We search for the share of O replaced by S at which the density of ZrHfN2O (Cm) reaches 8.0 g/cm³ within 0.1 g/cm³, computing each run with r2SCAN in VASP. The setup permits runs at 0, 33.3, 66.7 and 100 %. No intermediate or further settings enter the calculation.

We begin with a run at 0 %. It gives 8.7 g/cm³.

With the first setting at the edge of the range and its value too high, the search has only one direction to go. It proceeds to 66.7 %, which gives 8.0 g/cm³.

The value falls within the tolerance. We stop the search.